One at a time, candidates from 11 crystals of space group I-4m2 are calculated with Stillinger-Weber in LAMMPS, until one shows a maximum zone-centre phonon frequency without LO shift of 447 cm⁻¹ within 9 cm⁻¹. The following values of bulk modulus come from earlier calculations on the candidates.

```
candidate   bulk modulus (GPa)
Zn5TeSe2S2                  84
Cd2HgTe3                    43
ZnHg4S5                     72
Hg5Te4Se                    44
Hg5TeS4                     61
Cd4HgS5                     62
Zn3Te2S                     77
Cd3Se2S                     56
Zn2HgTe3                    48
Zn3Se2S                     76
ZnCd6S7                     64
```

The choice is guided by a trend seen in earlier results for crystals of space group I-4m2: those with a higher bulk modulus mostly show a higher maximum zone-centre phonon frequency without LO shift. The first candidate is Hg5TeS4, with a maximum zone-centre phonon frequency without LO shift of 345 cm⁻¹. The value falls short of the target. Next is Zn3Se2S, which has a higher bulk modulus (76 GPa), and it gives 437 cm⁻¹. Joining the last two results with a straight line points to a bulk modulus of roughly 78 GPa. Of those left, Zn3Te2S, at 77 GPa, is nearest. It gives 414 cm⁻¹. The result for Zn3Te2S moved away from the target, against the rule of thumb, so the bulk modulus is not all that counts. The search continues. To bring the value up, a crystal with a higher bulk modulus is chosen: Zn5TeSe2S2, at 84 GPa. It gives 443 cm⁻¹. That matches the target of 447 cm⁻¹, and the search stops with this crystal.